### Searching among crystals of space group R-3m that contain nitrogen for a crystal with a chosen shear modulus

The aim is to find which of 12 crystals of space group R-3m that contain nitrogen has a shear modulus of 82.80 GPa, within 3.00 GPa, calculating one candidate at a time with MACE-MPA-0 in MACE 0.3.16.

Listed here is formation energy for the candidates, as found in earlier calculations.

| candidate | formation energy (eV/atom) |
|---|---|
| Nb5C2N3 | -0.799 |
| Hf8BN3O4 | -2.038 |
| V4MoN5 | -0.866 |
| Zr2TiMo2N5 | -1.104 |
| Zr3Hf4N7 | -1.792 |
| Hf5SnN8 | -1.323 |
| Sc4GaN5 | -1.575 |
| Ti3V2CN4 | -1.340 |
| Hf5CN4 | -1.679 |
| YSc4N5 | -1.883 |
| Ti3N2 | -1.510 |
| Hf4NbN5 | -1.667 |

For crystals of space group R-3m that contain nitrogen, earlier results indicate that shear modulus mostly falls where formation energy is higher. The search uses this to pick candidates. For the first candidate, Zr3Hf4N7, the shear modulus comes out at 128.44 GPa. Since the result is too high, Zr2TiMo2N5 is chosen next for its higher formation energy of -1.104 eV/atom, and it gives 90.87 GPa. From the last two results, a straight line points to a formation energy of about -0.956 eV/atom. Closest to that is V4MoN5, with -0.866 eV/atom, which gives 82.64 GPa. This crystal is the one that was looked for, and the search ends here.